Our goal was a minimum direct gap of 1.542 eV, within 0.006 eV, for ZnGeO3 (R3c). The question was which strain along [11-20] under uniaxial stress gave this, and we found out by calculation with PBEsol in VASP 6.6.1. We restricted ourselves to -2, -1, 0, +1 and +2 %, because no calculations could be carried out at any other setting.

At 0 %, the first calculation gave 1.638 eV. The result was too high. With only one point we could not know which way to go, so a second run at -2 % followed. It gave 1.653 eV. The value moved in the wrong direction, so the next run was on the other side, at +1 %. It gave 1.591 eV. The last step went the right way but not far enough. We moved further, to +2 %, and got 1.539 eV. Since this was close enough to the target of 1.542 eV, no further runs were needed. Interpolating between the runs, we estimated that exactly 1.542 eV would be reached at about +1.94 %.